This brief looks among 9 crystals of space group R-3 that contain oxygen for one with a minimum direct gap of 4.75 eV, with a tolerance of 0.05 eV. Runs use r2SCAN in VASP 6.6.1, one candidate at a time. The geometries come from an earlier relaxation with PBEsol.

Below, I list the known mean atomic mass of every candidate.

| candidate | mean atomic mass (u) |
|---|---|
| Al2O3 | 20.4 |
| LiNbO3 | 29.6 |
| La2TeO6 | 55.7 |
| CaZnC2O6 | 22.5 |
| NaNbO3 | 32.8 |
| Sc2O3 | 27.6 |
| KNbO3 | 36.0 |
| CaMgGe2O6 | 30.6 |
| Li8GeO6 | 14.9 |

Earlier results for crystals of space group R-3 that contain oxygen show that those with a higher mean atomic mass mostly have a smaller minimum direct gap. I use this to guide the choice.

Starting with LiNbO3, I obtain 4.41 eV. The result is below the target. Next is CaZnC2O6, whose mean atomic mass is lower at 22.5 u. It gives 5.64 eV. A linear estimate places the target at about 27.6 u in mean atomic mass. Among the remaining crystals, Sc2O3 (27.6 u) is nearest. Its result is 4.72 eV. This crystal fits the requirement. Search complete.